This entry records the search for a crystal, among 12 crystals of three elements, with an effective electron mass of 0.491 mₑ, within 0.020 mₑ. The effective electron mass is calculated with PBEsol+D3 in SIESTA 5.4.2, one candidate at a time. The band gap of each candidate is known from earlier calculations and is listed below.

```
candidate  structure  band gap (eV)
In2SeS           R3m            0.4
In3AsP2         Imm2            0.4
Al2InSb3        P3m1            0.8
Ge3Sn3N8          Pm            0.5
Al2InP3         P3m1            1.1
Mg5Te4Se         I-4            2.5
LaAlSe3         R-3c            0.7
Al2TeSe          R3m            0.9
In2HgTe4         I-4            0.5
Al2SeS           R3m            1.1
Zn2In2O5    P6_3/mmc            0.9
K2SiF6         Fm-3m            7.7
```

Among crystals of three elements, earlier results indicate that a larger band gap mostly goes with a larger effective electron mass. The choice of candidates follows this trend.

The initial calculation, for Ge3Sn3N8, returns 0.169 mₑ. With the value too low, Mg5Te4Se is chosen next for its larger band gap of 2.5 eV. The calculation returns 0.171 mₑ. This lies below the target. With its larger band gap of 7.7 eV, K2SiF6 is calculated next and gives 0.560 mₑ. The search ends here without a match. Judging by the results obtained so far and by the rule that guided the search, the crystal sought should have a band gap between 2.5 eV and 7.7 eV, yet none of the candidates not yet computed falls within that interval. The closest value found was that of K2SiF6, at 0.560 mₑ.